# Finding the pressure that gives LiTaO3 (R-3c) a chosen change in volume per atom

Which pressure gives LiTaO3 (R-3c) a change in volume per atom of −6.59 %, within 0.30 %? Calculations with PBE, carried out in the unnamed plane-wave code, settle this. The accessible settings are limited to 4, 8, 12 and 16 GPa.

The first setting tried is 16 GPa. It gives −8.25 %. The first run used an extreme setting, and its value was too low. Only settings on one side therefore remain. The next run uses 12 GPa. It gives −6.52 %. This lies within the tolerance of the target, and the search ends.